Finding the biaxial strain in the (0001) plane at which Pd4SiGe (P-6) reaches a target mean nearest-neighbour distance

The question is at what biaxial strain in the (0001) plane the mean nearest-neighbour distance of Pd4SiGe (P-6) equals 2.4761 Å, give or take 0.0010 Å. Each run is a PET-OMAD-S calculation in UPET. The choice is limited to -1.5, -1, -0.5 and 0 %. Settings in between can't be run.

At -1.5 %, the result is 2.4601 Å.

So far the result is too low. We know that stretching a crystal usually moves its atoms apart. That points to -1 %, which gives 2.4661 Å.

The last two runs, joined by a straight line, point to about -0.17 %. So the next run is at 0 %, the nearest setting available, and it gives 2.4800 Å.

Going by a straight line through the last two results, the target should be near -0.28 %. At -0.5 %, the nearest setting, we get 2.4725 Å.

This search comes up empty. The results for -0.5 % and 0 %, which are next to each other, bracket 2.4761 Å, but neither is within the tolerance. -0.5 % gets closest, at 2.4725 Å. A straight line between them crosses the target at roughly -0.26 %.